For Sr2HfTiO6 (Amm2), we look for the strain along [100] under uniaxial stress that gives a minimum direct gap of 3.05 eV within 0.02 eV. Each run is a calculation with PBEsol in VASP. Calculations can be carried out only at the following settings: -2.4, -1.2, 0, +1.2 and +2.4 %.

We begin at 0 % and obtain 2.95 eV. Too low so far. To find out which way the value moves, we try +1.2 % and obtain 2.86 eV.

A linear estimate from the last two runs places the target near -1.3 %. We therefore run at -1.2 %, the closest setting available, and obtain 3.06 eV. This agrees with the target of 3.05 eV within the tolerance, which concludes the search after three runs.

The runs described in this section are listed below in chronological order.

```
strain (%)	minimum direct gap (eV)
0	2.95
1.2	2.86
-1.2	3.06
```